Target: an elastic constant C11 of 58.73 GPa, within 9.00 GPa, among 11 crystals of two elements. Candidates were calculated one by one with SevenNet-0 in SevenNet. The table gives the volume per atom of each candidate, taken from earlier calculations.

| candidate | structure | volume per atom (Å³) |
|---|---|---|
| WB3 | R-3m | 9.34 |
| CaSe | rock salt | 26.52 |
| TaAg4 | I4/m | 17.89 |
| NbNi | WC type | 14.71 |
| VSi | rock salt | 14.72 |
| Ga2Au | antifluorite | 19.97 |
| Hf2Cu3 | P4/nmm | 15.95 |
| CrBe12 | I4/mmm | 8.19 |
| CoSi2 | fluorite | 12.85 |
| In2Cd | antifluorite | 28.43 |
| PbBi | P4/mmm | 31.96 |

Going by earlier results for crystals of two elements, candidates with a larger volume per atom should mostly have a lower elastic constant C11, so the choice is made on that basis. The search starts with CoSi2, giving 160.44 GPa. The result is above the target, so we moved to TaAg4, whose volume per atom is larger at 17.89 Å³. It gives 137.75 GPa. Too high. A larger volume per atom should help, so CaSe (26.52 Å³) comes next, giving 86.02 GPa. Linearly, the target should lie at a volume per atom of about 31.07 Å³. The nearest remaining crystal is PbBi (31.96 Å³), which gives 56.53 GPa. So this is the one, and the search is complete after four runs.